Calculations with PBE in the unnamed code are used to find the pressure at which the volume per atom of NaI (rock salt) comes to 34.02 Å³, within 0.30 Å³. Calculations can be run only at the settings -2, -1, 0, 0.3, 0.7, 1.5, 5, 7.5 and 10 GPa, so the answer has to be taken from among these values.

At 0 GPa, the first run yields 34.78 Å³.
Here the value is too high, and pressure lowers the volume per atom. This points to 5 GPa as the next setting, which yields 28.35 Å³.
A straight line through the last two runs reaches the target at about 0.59 GPa. The nearest available setting is 0.7 GPa, which gives 33.35 Å³.
The target falls between the values at 0 GPa and 0.7 GPa. A run at 0.3 GPa, between the two, gives 34.12 Å³.
The target, 34.02 Å³, is reached within the tolerance, so the search ends.
Interpolated between the runs, the setting that gives exactly 34.02 Å³ is close to 0.352 GPa.